Target: a pressure of 7.9 GPa for Be2C (antifluorite), within 1.0 GPa. Variable: volume per atom. Method: r2SCAN in VASP 6.6.1. The set of possible settings is fixed. It consists of 6.302, 6.427, 6.521, 6.597, 6.63, 6.659, 6.675, 6.723, 6.757, 6.765, 6.833, 6.925 and 7.127 Å³.

At 6.675 Å³, the first run gives 2.3 GPa.

Because a smaller volume means a higher pressure and the current value is too low, the next setting to try is 6.302 Å³. This yields 15.8 GPa.

From the last two runs, a straight line puts the target at about 6.520 Å³. At 6.521 Å³ the value is 7.4 GPa.

The tolerance is met. The search stops here.